Question: at what strain along [001] under uniaxial stress does the volume per atom of Sb4As3I3 (Cm) reach 30.495 Å³, within 0.010 Å³? I answered this with PBE+D3(BJ) calculations in VASP 6.6.1. Only 0, +1.5, +3 and +4.5 % can be run, and nothing in between.

At +3 % the result is 30.395 Å³. Current result: too low. Stretching a crystal usually gives it more volume, so the correction points one way, and +4.5 % is the next run. It gives 30.488 Å³. That is close enough to 30.495 Å³ to be within the tolerance, so no further runs are needed.